### Adjusting the biaxial strain in the (001) plane to obtain a given density in ZnS (zinc blende)

The aim here is to find the biaxial strain in the (001) plane that gives ZnS (zinc blende) a density of 4.19 g/cm³ within 0.01 g/cm³. All calculations were done with r2SCAN in VASP 6.6.1. Only -1.5, 0, +1.5 and +3 % can be used as settings.

A first run at 0 % results in 4.14 g/cm³. The value so far is too low. Since stretching a crystal usually lowers its density, I moved to -1.5 %, which gave 4.19 g/cm³. This meets the target: at -1.5 %, the value is 4.19 g/cm³.